Target elastic constant C12 in crystals of four elements

Among 13 crystals of four elements, the target is an elastic constant C12 of 73.61 GPa to within 5.00 GPa. Calculations use PBE in the unnamed code and treat one candidate at a time. Values of volume per atom from earlier calculations are available for all candidates and are shown in the following table.

| candidate | structure | volume per atom (Å³) |
|---|---|---|
| Sr2NbAlO6 | P4/mmm | 12.328 |
| LiZnFe2As2 | P4mm | 14.351 |
| LaGaBi2O6 | R3 | 15.314 |
| Sr2HfFeO6 | Fm-3m | 12.380 |
| MgZnSi2O6 | R3 | 9.198 |
| TiSnPb2O6 | P4mm | 13.854 |
| Cs2TlMoF6 | Fm-3m | 21.854 |
| Li6WSnS8 | P-42m | 28.147 |
| ScZnTlO4 | R3m | 13.618 |
| NbRuPb2O6 | P4/mmm | 13.176 |
| YAlInN3 | P3m1 | 12.093 |
| BaNb2PbO6 | P4/mmm | 13.809 |
| Sc3Al2GaN6 | R3 | 12.752 |

For crystals of four elements, earlier results indicate that the elastic constant C12 is mostly lower where the volume per atom is larger. The choice of candidates follows this trend.

Candidate 1, BaNb2PbO6, yields 152.78 GPa. To bring the value down, Cs2TlMoF6 is chosen for its larger volume per atom of 21.854 Å³. It yields 17.25 GPa. That is too low, so a crystal with a smaller volume per atom comes next: LaGaBi2O6, with a volume per atom of 15.314 Å³. It gives 113.50 GPa. After three runs, the search ends without a match. The results and the guiding rule place the required volume per atom between 15.314 Å³ and 21.854 Å³, but no untried candidate falls in that interval. The nearest value came from LaGaBi2O6, with 113.50 GPa.